Goal: a lattice parameter a of 3.0153 Å, within 0.0500 Å, among 12 crystals of space group P3m1 that contain nitrogen. The lattice parameter a comes from r2SCAN+rVV10 calculations in VASP, one candidate at a time.

Here is the mean atomic mass of each candidate, known beforehand.

| candidate | mean atomic mass (u) |
|---|---|
| ZrTiNbN3 | 45.7 |
| HgSiAsN | 79.4 |
| Ga3SbN2 | 59.8 |
| HgSiPN | 68.4 |
| GaH2N | 21.4 |
| Al3B3Sb2N4 | 34.4 |
| AlB5As2N4 | 23.9 |
| AlGa2SbN2 | 52.7 |
| HgSiBiN | 112.9 |
| ScAlGaN3 | 30.6 |
| HgSiSbN | 91.1 |
| GaBAsN | 42.4 |

Among crystals of space group P3m1 that contain nitrogen, the mean atomic mass and the lattice parameter a have mostly risen together in earlier results: where the mean atomic mass is higher, the lattice parameter a is usually larger. The search uses this as a guide. HgSiBiN is calculated first and gives 3.9791 Å. Too high, so I pick ZrTiNbN3, whose mean atomic mass is lower at 45.7 u. Its result is 3.1274 Å. A linear estimate from the last two results gives a mean atomic mass of about 36.9 u. The closest remaining candidate is Al3B3Sb2N4 (34.4 u). Its result is 3.0554 Å. This is the crystal that was looked for, so the search ends here.